Search over biaxial strain in the (001) plane for a target in-plane stress of CsCuO2 (Cmcm)

Which biaxial strain in the (001) plane gives CsCuO2 (Cmcm) an in-plane stress of 0.41 GPa within 0.10 GPa? Calculations with PBEsol in VASP answer this. The accessible settings are limited to -1.5, -0.75, +0.75 and +1.5 %.

Starting from -0.75 % gives -0.51 GPa. The search moves to +0.75 %, because the value is too low and more stretching needs more tensile stress. The result there is 0.47 GPa. The value of 0.47 GPa at +0.75 % is within tolerance, so the search stops after two runs.